Task: among 11 crystals that contain bismuth, find one with a minimum direct gap of 2.582 eV, within 0.100 eV. Method: optB88-vdW. Program: SIESTA. One candidate per run. Before these calculations, the structures had been relaxed with PBE+D3(BJ). Each candidate's mean atomic mass is already available:

| candidate | mean atomic mass (u) |
|---|---|
| Bi3SbTe5Se (Cm) | 146.6 |
| AlBiO3 (R-3) | 56.8 |
| Zn3Bi2S2Cl8 (C2/m) | 64.1 |
| Bi4Te3S3 (R3m) | 131.5 |
| InBiTeSe2 (R3m) | 121.9 |
| BiI (C2/m) | 167.9 |
| BiSbTe2S (R3m) | 123.6 |
| Bi2TeSeS (R3m) | 131.3 |
| BiSbTe2Se (Cm) | 133.0 |
| TiBiO3 (R-3) | 61.0 |
| BiSbTeSe2 (R3m) | 123.3 |

Earlier data on crystals that contain bismuth: mean atomic mass and minimum direct gap mostly move in opposite directions. So a higher mean atomic mass points to a smaller minimum direct gap. This guides the selection.

1. First candidate: BiI. Its minimum direct gap comes out at 0.623 eV.
2. Below the target. Next candidate: InBiTeSe2, with a lower mean atomic mass of 121.9 u. Result: 1.128 eV.
3. The result is too low. Next is a crystal with a lower mean atomic mass: Zn3Bi2S2Cl8, with 64.1 u. It gives 2.642 eV.

This crystal is the one sought. The search ends.